This report tracks a search for the biaxial strain in the (10-10) plane that brings the minimum direct gap of Si3N4 (P6_3/m) to 4.568 eV within 0.030 eV, using PBE in SIESTA 5.4.2. Calculations can be run at -2, -1, 0, +1 and +2 % and at no other settings.

At 0 %, the first run gives 4.282 eV.

The value is too low. With one run the direction is unknown, so we try -2 %, which gives 4.562 eV. That lies within tolerance of the target of 4.568 eV. The search ends after two runs.